# A target gap between filled and empty levels among arsenic-doped crystals

Using Quantum ESPRESSO and PBEsol, the gap between filled and empty levels of 10 arsenic-doped crystals is calculated one candidate at a time until a value of 0.787 eV within 0.040 eV is found.

For each candidate, the distance to the site's neighbours has been obtained in earlier calculations. The values are as follows.

```
candidate    crystal structure                                                                defect  mean distance to neighbours (Å)
Al2GaN3                   P3m1                                            As-doped, cell of 24 atoms                            2.228
GaAlP2                     R3m  As-doped, +4.5% biaxial strain in the (0001) plane, cell of 28 atoms                            2.488
In2CS                     P3m1                                            As-doped, cell of 36 atoms                            2.597
SiO2                        C2                                            As-doped, cell of 36 atoms                            2.284
RbKSe3                      P1                                            As-doped, cell of 30 atoms                            2.408
MnS                       R-3m                                            As-doped, cell of 28 atoms                            2.535
BaSrTi2O6                 Pmm2                                            As-doped, cell of 30 atoms                            2.462
Cd4TeS3                  P-43m                                            As-doped, cell of 32 atoms                            2.588
YGa4InN6                  P3m1                                            As-doped, cell of 36 atoms                            2.417
BaLi2MgP2O8                P-3                                            As-doped, cell of 42 atoms                            1.715
```

For arsenic-doped crystals, earlier results indicate that the gap between filled and empty levels is mostly smaller where the distance to the site's neighbours is larger. Candidates are chosen accordingly.

The first candidate is As-doped Cd4TeS3, with a calculated gap between filled and empty levels of 0.000 eV. A smaller distance to the site's neighbours is sought because the last value is too low. The candidate As-doped YGa4InN6 (2.417 Å) is taken and gives 0.764 eV. The crystal sought is thereby found, and no further candidates are examined.